# Adjustment of biaxial strain in the (111) plane to obtain a given minimum direct gap in AlP (zinc blende)

Calculations with PBE in VASP 6.6.1 are used to identify the biaxial strain in the (111) plane that brings the minimum direct gap of AlP (zinc blende) to 2.74 eV, within 0.02 eV. For this purpose, computations are limited to the values -1.6, -0.8, 0, +0.8 and +1.6 %.

At 0 %, the first run produces a value of 3.09 eV. This value is too high, and a single run does not indicate in which direction to proceed. A second run is therefore made at -0.8 %, giving 3.15 eV. Since the last change led away from the target, a setting on the other side, +1.6 %, is tried next. It gives 2.75 eV. This value lies within the tolerance, and the search concludes.